Screening films that contain aluminium by electron affinity

We look for a crystal among 9 films that contain aluminium whose electron affinity is 2.38 eV, within 0.07 eV. The electron affinity is calculated with revPBE+D3(BJ), using CP2K 2026.2, for one candidate after the other. The structures used here come from an earlier relaxation with PBEsol, not with the method of the present calculations. From earlier calculations, the candidates have the following values of band gap.

\begin{tabular}{lrrr}
\hline
candidate & crystal structure & film & band gap (eV) \\
\hline
GaAlP2(010) & Pmc2\_1 & 13.3 Å & 1.724 \\
AlP(110) & zinc blende & 7.7 Å & 1.444 \\
AlGa2In2P5(11-20) & R3m & 4.0 Å & 2.011 \\
AlCuTe2(11-20) & P3m1 & 6.4 Å & 0.234 \\
La2AlGaO6(100) & I4/m & 8.1 Å & 3.323 \\
AlIn2BN4(100) & I-4 & 11.4 Å & 0.372 \\
AlIn4Sb2P3(010) & Cm & 4.3 Å & 1.587 \\
AlGaBP3(010) & Imm2 & 3.6 Å & 1.324 \\
Al2O3(100) & C2/m & 17.2 Å & 4.476 \\
\hline
\end{tabular}

For films that contain aluminium, a larger band gap has mostly gone together with a smaller electron affinity in earlier results, and this helps us decide which candidate to try.

1. The search starts with AlGaBP3(010), which gives 3.86 eV.
2. That is too high. Moving to a larger band gap, we take La2AlGaO6(100), whose band gap is 3.323 eV. Its result is 2.69 eV.
3. Since the result is above the target, we look for a larger band gap. Al2O3(100), at 4.476 eV, gives 2.38 eV.

That is close enough to 2.38 eV, and the search among the crystals is complete.